Finding the thickness of a film with (110) faces that gives TiRu (CsCl type) a target density of states near the Fermi level

The question is at which thickness of a film with (110) faces the density of states near the Fermi level of TiRu (CsCl type) reaches 0.71 states/eV per atom, within 0.01 states/eV per atom. I answered it with PBEsol calculations in GPAW 26.7.0. For this one, runs can be done at 6.5, 8.6, 10.8 and 12.9 Å and nowhere in between.

Starting at 12.9 Å, the run gives 0.62 states/eV per atom. Since the opening run sat at an extreme of the available settings and fell short, there is only one direction left to go. The next choice is therefore 10.8 Å, which gives 0.68 states/eV per atom.

That step went the right way but not far enough, so the next run is further on, at 6.5 Å. It gives 0.75 states/eV per atom. Since 6.5 Å and 10.8 Å bracket the target, I tried 8.6 Å, which lies between them. That gives 0.71 states/eV per atom. That meets the target within the tolerance, and the search ends here.

Here is the full list of runs, in the order I ran them:

| thickness (Å) | DOS within 0.2 eV of the Fermi level (states/eV per atom) |
|---|---|
| 12.9 | 0.62 |
| 10.8 | 0.68 |
| 6.5 | 0.75 |
| 8.6 | 0.71 |